The aim is to find, among 9 films that contain silicon, a crystal whose work function equals 4.08 eV to within 0.08 eV. Candidates are evaluated successively by PBEsol calculations with the unnamed plane-wave code.

For each candidate, the mean nearest-neighbour distance has been determined in earlier calculations. These values are collected below.

| candidate | crystal structure | film | mean nearest-neighbour distance (Å) |
|---|---|---|---|
| ZrSi(100) | Pnma | 13.9 Å | 2.566 |
| HfTiSi3Ge(100) | – | 9 Å, Ge at the surface | 2.561 |
| Co3Ni5Ir2Si20(11-20) | – | 9 Å, Ir at the surface | 2.304 |
| Hf4Ti2Si3(100) | – | 10 Å, Ti at the surface | 2.649 |
| CoRuSi4(110) | C2/m | 10.7 Å | 2.293 |
| Hf2Si(100) | I4/mcm | 6.5 Å | 2.668 |
| NiPtSi2(010) | Pmc2_1 | 17.4 Å | 2.315 |
| HfPtSi(001) | Pnma | 7.5 Å | 2.541 |
| LiCo2CuSi4(010) | – | 11 Å, Li at the surface | 2.309 |

Earlier results for films that contain silicon show that those with a larger mean nearest-neighbour distance mostly have a smaller work function. This tendency guides the choice of candidates.

We begin with Hf4Ti2Si3(100), for which the work function comes out as 3.19 eV. The value lies below the target. The next candidate, HfPtSi(001), has a smaller mean nearest-neighbour distance of 2.541 Å and gives 4.08 eV. With this result, the desired crystal has been found after two runs in total.